Target: a lattice parameter a of 5.11 Å for HfTi3Si3Ge (Pm), within 0.01 Å. Setting to vary: share of Ti replaced by Zr. Each value is calculated with PBE in the unnamed code. The available settings are 0, 33.3, 66.7 and 100 %. No other values can be run.

First run: 100 %. Result: 5.33 Å. The first run used the setting at one end of the range, and its value came out too high. Only settings on one side remain, so 33.3 % is next. It gives 5.19 Å.

The last step went the right way, but not far enough. So we go further, to 0 %. This gives 5.11 Å. This is within the tolerance. The search ends after three runs.